### Which of the crystals of space group Cmc2_1 has the Debye temperature I want?

The task: find among 12 crystals of space group Cmc2_1 one whose Debye temperature is 221.89 K, within 20.00 K. I worked through the candidates one at a time with MACE-MPA-0 in MACE.

Each candidate's mean atomic mass was available before the search:

| candidate | mean atomic mass (u) |
|---|---|
| ZrTi3Si4 | 43.40 |
| Mg3Ge2O7 | 27.51 |
| WMo2N3 | 69.63 |
| Si2N2O | 20.04 |
| Sc2NbO5 | 32.85 |
| Sr2YInSe5 | 85.98 |
| Ca2YInSe5 | 75.42 |
| LaTaTe4 | 138.38 |
| VMo2N3 | 47.48 |
| Ti2N2O | 27.95 |
| Zn2CdTe3 | 104.33 |
| Li2PbO3 | 44.85 |

To pick the next candidate, I leaned on a pattern seen in earlier results for crystals of space group Cmc2_1: where the mean atomic mass is higher, the Debye temperature is mostly lower.

I began with Mg3Ge2O7 and got 685.98 K. That is too high, so next comes a crystal with a higher mean atomic mass: Zn2CdTe3, with 104.33 u. It gives 190.55 K. The linear estimate from the last two results is a mean atomic mass of about 99.47 u. Sr2YInSe5, with 85.98 u, is nearest among those left and gives 216.99 K. That meets the target of 221.89 K, so this crystal is the one.